For ZnO (P4_2/mnm), the aim is a mean nearest-neighbour distance of 2.242 Å within 0.020 Å. The share of O replaced by Se is varied, and each setting is calculated with PBE in SIESTA. The calculations are restricted to the following settings: 0, 25, 50, 75 and 100 %.

The initial setting is 0 %, and it gives 1.958 Å.

With the first run at the extreme setting and its value too low, there is no room to move outward. The search proceeds with 25 % and obtains 2.040 Å.

From a straight line through the latest two values, the target falls at roughly 87 %. Running the nearest setting, 75 %, gives 2.245 Å.

This lies within the tolerance, which completes the search.